The aim is a transverse strain of −0.18 % for MnFe3Ni3Pd (P4mm), within 0.04 %. The strain along [110] under uniaxial stress required is searched for with PBE in VASP. Calculations are available for -1, -0.5, +0.5 and +1 % only.

Starting at +1 %, a value of −0.36 % is obtained. The result is too low, and a crystal that is stretched in one direction usually shrinks across it. The next setting is therefore −0.5 %, for which 0.19 % is obtained. The target is estimated at about +0.51 % by a straight line through the last two points. A run at +0.5 %, the nearest available setting, gives −0.18 %. This result lies within the tolerance, so no further runs are made.